Here we look for the biaxial strain in the (001) plane at which the minimum direct gap of TiPtGe (half-Heusler) equals 2.29 eV, within 0.01 eV, based on GLLB-SC calculations in GPAW 26.7.0. Before these calculations, all structures had been relaxed with PBEsol. Runs are available only at the following settings: -0.8, 0, +0.8 and +1.6 %.

A first run at +1.6 % yields 2.15 eV. Since the first value, taken at one end of the available settings, was too low, the remaining candidates all lie on a single side. Next comes +0.8 %, and it gives 2.29 eV. This is close enough to 2.29 eV, so no further runs are needed.